# Finding the share of O replaced by S that gives MgAl2O4 (Cmcm) a chosen lattice parameter a

Here the share of O replaced by S serves as the setting to be tuned. The goal is a lattice parameter a of 2.801 Å for MgAl2O4 (Cmcm), within 0.005 Å, as calculated with r2SCAN+rVV10 in the unnamed code. Only the settings 0, 2.5, 4.17 and 6.25 % are accessible in the calculations.

At 4.17 %, the result is 2.826 Å. This value is too high. A single run does not show which way to go, so a second run is made at 6.25 %. It gives 2.866 Å. The last two runs suggest, by a linear estimate, a setting of about 2.9 %. The closest available one is 2.5 %. It gives 2.804 Å. The target was 2.801 Å, and this result lies within the tolerance. The search therefore ends.